Which of the crystals that contain tin had the wanted mean nearest-neighbour distance

The goal was to find, among 14 crystals that contain tin, a crystal with a mean nearest-neighbour distance of 2.565 Å, give or take 0.040 Å. Candidates were calculated one by one with PBE in GPAW. The mean atomic mass was already known for every candidate, as the table below lists.

| candidate | mean atomic mass (u) |
|---|---|
| Si3Ge4Sn (R3m) | 61.69 |
| Cs2SnI6 (Fm-3m) | 127.33 |
| WSnO5 (Pm) | 54.65 |
| CaMg7Sn4 (P-43m) | 57.09 |
| TiW2SnS8 (C2/m) | 65.89 |
| Ge2SnPb (R3m) | 117.79 |
| Ni2PdSn (F-43m) | 85.63 |
| NiPtSn2 (P-3m1) | 122.80 |
| TiNiSn (half-Heusler) | 75.09 |
| Si7Sn (I-42m) | 39.41 |
| Sc2SnPbO6 (R-3) | 51.18 |
| LaAlAu3Sn (P2/m) | 145.92 |
| Sr2ZrSnO6 (I4/m) | 48.12 |
| InSn4 (Ccce) | 117.93 |

The choice of candidates drew on a pattern seen earlier in crystals that contain tin: where the mean atomic mass was higher, the mean nearest-neighbour distance was mostly larger as well.

The first candidate was Ge2SnPb, with a mean nearest-neighbour distance of 2.713 Å.

Since the value was above the target, Ni2PdSn was tried next, with a lower mean atomic mass of 85.63 u. The result was 2.653 Å.

Too high, and the search moved to a lower mean atomic mass, choosing TiNiSn (75.09 u), which gave 2.573 Å.

That was close enough to 2.565 Å, so this crystal was the one the search had been looking for. It took three runs.